We want to find, among 9 films with (11-20) faces, one with an electron affinity of 3.29 eV, give or take 0.04 eV. Candidates are calculated one after another with PBEsol in GPAW.

The table below lists the band gap for each candidate, taken from earlier calculations.

| candidate | crystal structure | film | band gap (eV) |
|---|---|---|---|
| MgZn3S4(11-20) | P3m1 | 3.8 Å | 3.205 |
| Zn2PI(11-20) | R3m | 4.0 Å | 2.606 |
| MgSnSb2(11-20) | R3m | 4.6 Å | 0.844 |
| MgSiN2(11-20) | P3m1 | 9.3 Å | 1.758 |
| Ag2BrCl(11-20) | R-3m | 5.9 Å | 0.580 |
| Al2SbAs(11-20) | R3m | 8.4 Å | 0.813 |
| SiGe(11-20) | P3m1 | 5.9 Å, H-capped | 1.419 |
| CdTe(11-20) | wurtzite | 13.8 Å | 1.386 |
| AlInAsP(11-20) | R3m | 8.2 Å | 1.242 |

For films with (11-20) faces, previous results suggest that the electron affinity is usually smaller when the band gap is larger. This steers the search.

We start with MgSnSb2(11-20), which gives 4.26 eV. The result is too high. Choosing a larger band gap, we take MgSiN2(11-20), whose band gap is 1.758 eV, and get 2.97 eV. The last two results, taken on a straight line, reach the target at a band gap of approximately 1.531 eV. The candidate closest to this value is SiGe(11-20) (1.419 eV), for which the result is 3.27 eV. This is the crystal we were looking for, so the search ends here.